To find the thickness of a film with (110) faces that brings the surface energy of Hf3TiC2N2 (P4mm) to 1.547 J/m² (within 0.004 J/m²), a series of PET-OMAD-S calculations was run in UPET. Only the following settings can be checked: 4.5, 6.8, 9.1 and 11.4 Å.

The first run, at 11.4 Å, gives 1.538 J/m². Run one was made at the end of the range and returned too low a value. That leaves settings on one side only. 6.8 Å comes next and gives 1.617 J/m². The target lies between the results at 6.8 Å and 11.4 Å, so 9.1 Å, between the two, is next. It gives 1.549 J/m². That is within tolerance of the target, so the search stops here.